Screening gold-doped crystals by substitution energy

Among 12 gold-doped crystals, one with a substitution energy of -0.571 eV is sought. The tolerance is 0.100 eV. Candidates are calculated one after the other with PET-OMat-S in UPET 0.3.1.

Each candidate already has a calculated distance to the site's neighbours. The values are as follows.

```
candidate  crystal structure                      defect  mean distance to neighbours (Å)
BaPtSi3                 I4mm  Au-doped, cell of 25 atoms                             2.59
MgHgS2                    Cm  Au-doped, cell of 32 atoms                             2.58
KPt2Se3                 R-3m  Au-doped, cell of 24 atoms                             2.65
AlAg                    R-3m  Au-doped, cell of 32 atoms                             2.88
CdZnS2                   R3m  Au-doped, cell of 28 atoms                             2.54
MgPbSeS                  R3m  Au-doped, cell of 28 atoms                             2.77
Ti2AlPt2P                R3m  Au-doped, cell of 24 atoms                             2.65
NiPd5                  P-3m1  Au-doped, cell of 24 atoms                             2.80
Al2CuAg                 P4mm  Au-doped, cell of 32 atoms                             2.83
Cu                       hcp  Au-doped, cell of 36 atoms                             2.62
PtIr                    Pmmn  Au-doped, cell of 32 atoms                             2.81
CoNiSi4               P4/mmm  Au-doped, cell of 24 atoms                             2.51
```

Earlier results for gold-doped crystals show a trend. Those with a larger distance to the site's neighbours mostly have a lower substitution energy. This guides the choice. The rule applies only to gold-doped crystals.

Au-doped Al2CuAg is calculated first. Its substitution energy is -0.454 eV. That is too high. The next candidate has a larger distance to the site's neighbours. It is Au-doped AlAg, with a distance to the site's neighbours of 2.88 Å. It gives -0.574 eV. This is the crystal sought. The search is complete.